## Among crystals of space group Cm, a crystal with the wanted band gap

Among 10 crystals of space group Cm, we look for one whose band gap comes to 0.463 eV, with a tolerance of 0.100 eV. We compute the band gap candidate by candidate, using PW91 in GPAW 26.7.0. We first relax all structures with PBEsol and then carry out the calculations on them. The table below lists the known mean atomic mass of each candidate.

```
candidate    mean atomic mass (u)
HfW2SnN4O4                     65
CaGaTlN2                       68
GaInAsP                        73
ZrCu                           77
GaAl3N4                        26
CaInTlN2                       77
In2SiGeO7                      40
ZnCd3HgTe5                    124
Ta3Nb2C5                       79
Hg3PbTe2Se2                   153
```

The choice follows a trend from earlier results. In crystals of space group Cm, the band gap is mostly smaller when the mean atomic mass is higher. For the first candidate, Hg3PbTe2Se2, we obtain 0.334 eV. The value falls short of the target. We therefore try ZnCd3HgTe5, which has a lower mean atomic mass of 124 u, and obtain 0.454 eV. The result falls within the tolerance, so this is the crystal the search is after.